Calculations with PBEsol, carried out in VASP, are used to find the share of Ag replaced by Au that brings the bulk modulus of Ag (fcc) to 148.12 GPa, within 3.00 GPa. Calculations are available only at the following settings: 0, 25, 50, 75 and 100 %.

At 25 %, the starting point, the result is 132.69 GPa. Since one run cannot show the direction, a second is made at 0 % after this low value. It returns 119.25 GPa. On a straight line through the previous two results the target falls at about 54 %. Running at 50 %, the nearest setting, gives 147.17 GPa. Here the result is close enough to 148.12 GPa to fall within the tolerance, which ends the search.